For HgI (I4/mmm), the pressure is varied until the band gap reaches 2.714 eV, within 0.050 eV. Each value comes from evGW@r2SCAN in VASP. The geometries used here were relaxed with HSE06+D3 in a separate step. The calculations can be run at 0, 0.5, 1 and 2 GPa and at no other settings.

Starting at 0 GPa, the result is 3.311 eV. 1 GPa is tried next and gives 2.745 eV. It was the only direction left, because the first run used an extreme setting and its value was too high. This meets the target of 2.714 eV within tolerance, and the search ends after two runs in total.